### Tuning the band gap of Al2BAs3 (I-4m2) by biaxial strain in the (110) plane

Sought: the biaxial strain in the (110) plane at which Al2BAs3 (I-4m2) has a band gap of 1.40 eV, within 0.01 eV. Calculated with HSE06 in VASP. The structures used here were relaxed with PBEsol in advance. No settings other than -1.5, -1, -0.5 and 0 % are available for runs.

The first run, at −1.5 %, gives 1.35 eV. The result of the first run, made at an end of the range, is too low. Only settings on one side are left, and −1 % comes next, giving 1.40 eV. The result is within the tolerance, and the search stops.